Objective: the shear strain between [1-100] and [0001] at which BN (wurtzite) has a band gap of 5.131 eV, to within 0.005 eV. Method: PBE as implemented in FLEUR. The calculations used structures relaxed at the PBEsol level. Calculations are available only at the following settings: 0, +1.5, +3 and +4.5 %.

The search starts at +4.5 %, giving 5.083 eV. An extreme setting was tried first. Its result was too low, which leaves only the settings on one side of it. Of these, +3 % is run next and gives 5.131 eV. With this result inside the tolerance, the search concludes after two runs.